Question: for which strain along [110] under uniaxial stress is the minimum optical phonon frequency of ZrO2 (P4_2/nmc) equal to 122.92 cm⁻¹, within 1.00 cm⁻¹? I settle it with calculations at the PBEsol level in VASP 6.6.1. Runs are only possible at -2, -1, 0, +1 and +2 %.

A first run at -2 % yields 126.37 cm⁻¹.

Starting from the extreme setting gave a value that is too high, so I move inward to 0 %. The result is 117.50 cm⁻¹.

A straight line through the last two runs reaches the target at about -1.2 %. The nearest available setting is -1 %, which gives 122.67 cm⁻¹.

The result lies within the tolerance, and I end the search.